Out of 9 crystals that contain scandium, the goal is one with a shear modulus of 88.66 GPa, within 6.00 GPa. Candidates are calculated one after another with PET-MAD-S 1.6 in UPET. For each candidate, the volume per atom is known from earlier work. The table lists them.

\begin{tabular}{lr}
\hline
candidate & volume per atom (Å³) \\
\hline
CsRbNaScF6 (P4\_2/mmc) & 16.408 \\
MgSc4ZnSe8 (F-43m) & 24.335 \\
ScVC2 (R-3m) & 10.489 \\
ScAlIn4As2N4 (P3m1) & 18.030 \\
Sc2Hf2Al3 (P6/mmm) & 19.774 \\
Sc2AlN3 (C2/m) & 10.401 \\
Sc2BN3 (I4/mmm) & 10.758 \\
Sc2VN3 (P-3m1) & 10.188 \\
Sc2GeS (R-3m) & 19.489 \\
\hline
\end{tabular}

A rule of thumb from earlier work on crystals that contain scandium: where the volume per atom is larger, the shear modulus is mostly lower. This guides the choice here.

Starting with ScAlIn4As2N4, the result is 29.68 GPa. The result is below the target, so I moved to a crystal with a smaller volume per atom, namely Sc2BN3 (10.758 Å³). That gives 87.12 GPa. So this crystal is the one, found after two runs.